## Finding a crystal with a chosen Debye temperature among crystals that contain beryllium

Out of 8 crystals that contain beryllium, I looked for one with a Debye temperature of 294 K, within 20 K. Each candidate was calculated in turn using PBEsol in VASP. The volume per atom of each candidate is already known from earlier calculations and is listed in the table below.

```
candidate    structure  volume per atom (Å³)
Be4Se3S          P-43m                 16.21
LiBeP           P4/nmm                 12.75
BeCdSeS            R3m                 20.68
Be5Pd            F-43m                  8.78
Mg2BeCd2Te5        R3m                 31.42
Be5Pt            F-43m                  8.74
BeSnSb2          I-42d                 27.65
ZnBeCdTe3           Cc                 27.67
```

For crystals that contain beryllium, earlier results suggest that a larger volume per atom usually goes with a lower Debye temperature. This trend helped to decide which candidate to try next. The first candidate is Mg2BeCd2Te5, and its Debye temperature comes out as 180 K. The result falls short of the target, so BeSnSb2 was chosen for its smaller volume per atom (27.65 Å³). It gives 257 K. Since the result is too low, I moved to BeCdSeS, whose volume per atom is smaller at 20.68 Å³, and this gives 294 K. As this falls within the tolerance, this crystal is the one sought, and no further crystals were examined.